### Finding the biaxial strain in the (0001) plane for a target strain normal to the plane in CdGeO3 (R-3c)

Target: a strain normal to the plane of 1.09 % ± 0.20 % for CdGeO3 (R-3c), by adjusting the biaxial strain in the (0001) plane. Calculations: r2SCAN, VASP 6.6.1. Only the settings -2, -1, +1 and +2 % are available for runs.

We start at -2 % and obtain 1.48 %.

The current result is too high, and a crystal that is stretched in a plane usually gets thinner across it. The search therefore moves to +1 % and obtains -0.69 %.

A linear estimate from the last two points puts the target near -1.5 %. We run at -1 %, the closest setting, and get 0.72 %.

Neither -2 % nor -1 % gives a result within the tolerance, although the target 1.09 % lies between them and no setting lies in between. Of the two, -1 % is closer, with 0.72 %. A linear estimate places the target at about -1.5 %.

The runs discussed on this page are summarised in the table below, in the order they were made.

| strain (%) | normal strain (%) |
|---|---|
| -2 | 1.48 |
| 1 | -0.69 |
| -1 | 0.72 |